How the strain along [001] under uniaxial stress sets the volume per atom of Zn3P2 (P4_2/nmc)

At what strain along [001] under uniaxial stress does the volume per atom of Zn3P2 (P4_2/nmc) reach 18.048 Å³, to within 0.010 Å³? Calculations with PBEsol in VASP 6.6.1 answer the question. The choice is limited, as the calculations can be carried out only at -2.4, -1.2, 0, +1.2 and +2.4 %.

The first run, at 0 %, gives 17.898 Å³.

So far the value is too low. Since stretching a crystal usually gives it more volume, the next setting to try is +2.4 %, which gives 18.047 Å³.

The run at +2.4 %, with 18.047 Å³, meets the target, so we can stop after two runs.